## Target lattice parameter a within crystals of space group Fm-3m that contain fluorine

The question is which of 13 crystals of space group Fm-3m that contain fluorine reaches a lattice parameter a of 8.44 Å, within 0.05 Å. Candidates are calculated one after another using r2SCAN in the unnamed code. Known mean atomic mass of each candidate:

| candidate | mean atomic mass (u) |
|---|---|
| Cs2SiF6 | 45 |
| PbF3 | 66 |
| GeF3 | 32 |
| SiF3 | 21 |
| CaTiF6 | 25 |
| Cs2InAgF6 | 60 |
| HfCoF6 | 44 |
| CaMnF6 | 26 |
| In2SiF6 | 41 |
| Rb3CeF6 | 51 |
| CaHfF6 | 42 |
| SnF3 | 44 |
| MgMnF6 | 24 |

In crystals of space group Fm-3m that contain fluorine, mean atomic mass is a useful guide, since earlier results mostly pair a higher mean atomic mass with a larger lattice parameter a.

The first candidate is Cs2SiF6. Its lattice parameter a comes out as 8.88 Å. That is too high, so the next candidate should have a lower mean atomic mass: In2SiF6, with 41 u, which gives 8.44 Å. Found after two runs: this crystal is within the tolerance of the target value.